Target: a mean nearest-neighbour distance of 2.472 Å for Al2InAs2P (I-4m2), within 0.001 Å. The pressure is varied, and each run is calculated with PW91 in Quantum ESPRESSO 7.5. Results can be obtained for 0, 0.5, 1 and 2 GPa, but not for intermediate or other settings.

The first run, at 0 GPa, gives 2.479 Å.

The current value is too high, and pressure usually brings the atoms closer together. The search therefore moves to 0.5 GPa, which yields 2.472 Å.

With the target of 2.472 Å met within tolerance, no further run is needed. The search took two runs.